The goal is to find, among 12 crystals that contain silver, one with a formation energy of -1.20 eV/atom ± 0.04 eV/atom. Each candidate is calculated with HSE06 in VASP 6.6.1. For all candidates, the mean atomic mass is known in advance:

```
candidate            mean atomic mass (u)
AlAgS2 (I-42d)                      49.74
LaAgO2 (P6_3/mmc)                   69.69
ZnAgAsO4 (I-4)                      44.60
Ag2HgSnTe3S (Cc)                   118.74
AlGa2Ag3S6 (P31m)                   56.87
AlAgHg2Te4 (I-42m)                 130.80
AgAsSeS (R3m)                       73.46
Ca2InAgSe4 (I-42m)                  77.34
Cu2AgPSe4 (I-42m)                   72.73
Ag2SnTe2Se (Cmc2_1)                111.44
AlCdAgHgTe4 (I-4)                  119.78
Al2GaAg3S6 (P31m)                   53.30
```

In earlier results for crystals that contain silver, the formation energy is mostly higher where the mean atomic mass is higher. The search relies on this within these crystals.

Starting with Ag2HgSnTe3S, we obtain a formation energy of -0.25 eV/atom. Since the value is too high, we choose Cu2AgPSe4, whose mean atomic mass is lower at 72.73 u. The result is -0.26 eV/atom. That is too high, so a crystal with a lower mean atomic mass comes next: ZnAgAsO4, with a mean atomic mass of 44.60 u. It gives -1.19 eV/atom. This crystal meets the target of -1.20 eV/atom within tolerance, so the search stops.